Screening crystals of three elements for a target volume per atom

One of 11 crystals of three elements is wanted whose volume per atom is 17.453 Å³ within 0.600 Å³. The volume per atom comes from PBE runs in CP2K, one crystal per run. Already available for every candidate is its mean atomic mass:

```
candidate  structure  mean atomic mass (u)
Ta5WN3            Cm                 125.6
SiCO4            I-4                  17.3
Zr4Hf3Sn        Pmm2                 127.4
HfGeO4        P2_1/m                  52.5
NbSiO4         I-4m2                  30.8
Ti4SiGe3          Cm                  54.7
Ca2AuGe         Amm2                  87.4
NbVGa6          C2/m                  70.3
HfTaC2         P-3m1                  95.9
KBiO2           R-3m                  70.0
Sn3Te2S       I4/mmm                 107.2
```

Among crystals of three elements, a higher mean atomic mass has mostly gone with a larger volume per atom in earlier results, and the search uses this.

SiCO4 comes first and gives 10.627 Å³. Since that is too low, Ti4SiGe3, with a higher mean atomic mass of 54.7 u, is next. Result: 17.476 Å³. This is the crystal that was looked for. Total: two runs.